Matching a given band gap among crystals that contain gallium

The band gap of 8 crystals that contain gallium is calculated one candidate at a time, with PBEsol in CP2K, until one comes within 0.10 eV of 0.67 eV. For each candidate, the mean nearest-neighbour distance has been determined in earlier calculations:

```
candidate	mean nearest-neighbour distance (Å)
AlGa2InO6 (R3)	1.943
AlGaAsN (P1)	2.073
K2GaBO4 (F-43m)	1.940
AlGaAsP (R3m)	2.403
Ga3Ru2 (P6_3/mmc)	2.473
Ga2SbAs (P-4m2)	2.546
GaSb (zinc blende)	2.674
NbGaO4 (P2/c)	1.929
```

For crystals that contain gallium, a larger mean nearest-neighbour distance has in earlier results usually been accompanied by a smaller band gap. The next candidate was selected accordingly.

For the first candidate, AlGa2InO6, the band gap comes out as 2.38 eV. The value exceeds the target. The next candidate therefore has a larger mean nearest-neighbour distance: AlGaAsP, at 2.403 Å, which gives 1.00 eV. A linear estimate based on the two most recent results suggests a mean nearest-neighbour distance near 2.513 Å. Calculated next is Ga2SbAs, the nearest remaining at 2.546 Å, giving 0.00 eV. The straight line through the two latest results indicates a mean nearest-neighbour distance of about 2.450 Å. Among those left, Ga3Ru2, at 2.473 Å, is nearest. It yields 0.00 eV. The search ended without a result. On the evidence of the computed values and the rule that guided the selection, the sought crystal would have a mean nearest-neighbour distance between 2.403 Å and 2.473 Å, but none of the remaining untried candidates falls within that range. The closest value obtained was that of AlGaAsP, at 1.00 eV.